The aim is to find, among 12 crystals that contain tungsten, a crystal whose longitudinal speed of sound is 5.1 km/s to within 0.1 km/s. Each candidate is calculated in turn with PET-OMAD-S using UPET. The mean atomic mass is already known for every candidate and is listed below.

```
candidate   structure  mean atomic mass (u)
TaWMo2        Heusler                 139.2
WSiN2            P3m1                  60.0
WMoO6           Fm-3m                  47.0
TiNbAl12W2       Pmmm                  52.0
TaAl7Rh3W        P312                  71.9
Ti3WSi4            Pm                  55.0
WO3              Cmcm                  58.0
W5MoN6           Imm2                  91.6
WMo2N3         Cmc2_1                  69.6
TaNbW2           C2/m                 160.4
WMoC            I-4m2                  97.3
NbW3           P4/mmm                 161.1
```

The choice of candidates is guided by earlier results for crystals that contain tungsten, in which a higher mean atomic mass has mostly gone together with a lower longitudinal speed of sound.

1. The first candidate is TaAl7Rh3W, and its longitudinal speed of sound comes out at 5.5 km/s.
2. As the result lies above the target, the search continues with W5MoN6, where the mean atomic mass is higher at 91.6 u, and obtains 5.8 km/s.
3. This is a step away from the target for W5MoN6, which the rule of thumb did not predict, so the mean atomic mass is not the whole story. The search continues with the remaining candidates. As the result lies above the target, the search continues with TaWMo2, where the mean atomic mass is higher at 139.2 u, and obtains 5.1 km/s.

Since this meets the target value 5.1 km/s, the search is finished.